Screening crystals that contain nickel for a target elastic constant C11

This section searches 11 crystals that contain nickel for one with an elastic constant C11 of 237 GPa, within 6 GPa, calculating one candidate at a time with MACE-MPA-0 in MACE. Earlier calculations give the following values of volume per atom for the candidates.

| candidate | volume per atom (Å³) |
|---|---|
| FeNiSb (P-62m) | 15.249 |
| MnFeNi2 (I-4m2) | 11.640 |
| Ni3IrSi8 (R-3m) | 14.011 |
| Ni2Pt2IrSi4 (P3m1) | 15.006 |
| CoNiCu (I4mm) | 11.308 |
| MnAl5Co2Ni2 (P4/mmm) | 12.050 |
| NiMo6Se8 (R-3) | 20.280 |
| Al2CoNiRu (I4mm) | 12.804 |
| Hf4Ni7Ge6 (Im-3m) | 14.514 |
| NiCuRu2 (P3m1) | 12.834 |
| V2CoNiSi2 (P-4m2) | 13.664 |

Earlier results for crystals that contain nickel show that those with a larger volume per atom mostly have a lower elastic constant C11. This guides the choice of candidates.

Starting with NiMo6Se8, the calculation gives 47 GPa. For Ni2Pt2IrSi4, chosen for its smaller volume per atom of 15.006 Å³ after a result that was too low, the calculation gives 171 GPa. From a linear estimate through the last two results, the target lies near a volume per atom of 12.199 Å³. The closest remaining candidate is MnAl5Co2Ni2, at 12.050 Å³, which gives 236 GPa. That is close enough to 237 GPa, so the search stops after three runs.